Which of these 9 crystals of space group P2/m has a band gap of 1.24 eV, within 0.20 eV? We calculate the band gap one candidate at a time with PBE0@PBE in GPAW 26.7.0. Before these calculations, we relaxed all structures with PBEsol. For guidance we have the mean atomic mass of all candidates, as follows:

| candidate | mean atomic mass (u) |
|---|---|
| Si3Ge | 39.22 |
| BaSrP4O12 | 30.05 |
| BaSrBi4O12 | 69.60 |
| GeSn3O8 | 46.40 |
| BaSrSb4O12 | 50.22 |
| NaSbTeSe | 87.83 |
| ZrSi3O8 | 25.29 |
| BaSrAs4O12 | 39.81 |
| Pb2SeS | 131.36 |

For crystals of space group P2/m, past results suggest that a smaller band gap usually comes with a higher mean atomic mass. We pick candidates with that in mind.

We began with GeSn3O8, whose band gap comes out at 3.41 eV. That is too high, so we moved to a crystal with a higher mean atomic mass: BaSrBi4O12, at 69.60 u. It gives 3.49 eV. The rule of thumb did not hold for BaSrBi4O12, whose result is further from the target. Other factors besides the mean atomic mass play a part, so we keep going. To bring the value down to the target, we chose a crystal with a higher mean atomic mass, namely NaSbTeSe at 87.83 u. The result is 1.55 eV. The value is too high, so we went for Pb2SeS, which has a higher mean atomic mass of 131.36 u. It gives 1.15 eV. This crystal meets the target of 1.24 eV, which completes the search.